# Zn6Te2SeS3 (P3m1): solving for the biaxial strain in the (0001) plane at a wanted in-plane stress

Question: at what biaxial strain in the (0001) plane does the in-plane stress of Zn6Te2SeS3 (P3m1) reach −0.97 GPa, within 0.20 GPa? I answered this with PBEsol calculations in VASP. Only -1.6, -0.8, +0.8 and +1.6 % can be run, and nothing in between.

I began at −1.6 % and got −2.15 GPa.

Current result: too low. More stretching needs more tensile stress, so the correction points one way, and +0.8 % is the next run. It gives 0.97 GPa.

From a linear estimate the target lies at about −0.69 %, so next is −0.8 %, the closest available. It gives −1.05 GPa.

That is close enough to −0.97 GPa to be within the tolerance, so no further runs are needed.